### Identifying, among manganese-doped crystals that contain nitrogen, a crystal with a given change in volume per atom

The question is which of 8 manganese-doped crystals that contain nitrogen has a change in volume per atom of 0.398 %, within 0.030 %. The change in volume per atom is calculated with HSE06 in the unnamed code, one candidate at a time.

The distance to the site's neighbours of each candidate is known from earlier calculations and is listed in the following table.

| candidate | crystal structure | defect | mean distance to neighbours (Å) |
|---|---|---|---|
| MgSiN2 | Pna2_1 | Mn-doped, cell of 32 atoms | 2.12 |
| HfN | rock salt | Mn-doped, cell of 32 atoms | 2.27 |
| Si2N2O | Cmc2_1 | Mn-doped, cell of 40 atoms | 1.82 |
| Mg2PN3 | Cmc2_1 | Mn-doped, cell of 48 atoms | 2.13 |
| AlN | wurtzite | Mn-doped, cell of 72 atoms | 1.96 |
| Ge3N4 | P6_3/m | Mn-doped, cell of 42 atoms | 1.85 |
| Hf3N4 | I-43d | Mn-doped, cell of 28 atoms | 2.32 |
| Si3N4 | P31c | Mn-doped, cell of 56 atoms | 1.85 |

Among manganese-doped crystals that contain nitrogen, a larger distance to the site's neighbours has in earlier results mostly gone with a smaller change in volume per atom, which served as a guide in choosing the next candidate.

A calculation for Mn-doped Mg2PN3, the first candidate, yields 0.312 %.

This is too low, so a crystal with a smaller distance to the site's neighbours is taken next: Mn-doped AlN, with a distance to the site's neighbours of 1.96 Å. It gives 0.377 %.

Its result meets the target of 0.398 % within the tolerance, which identifies it as the crystal sought.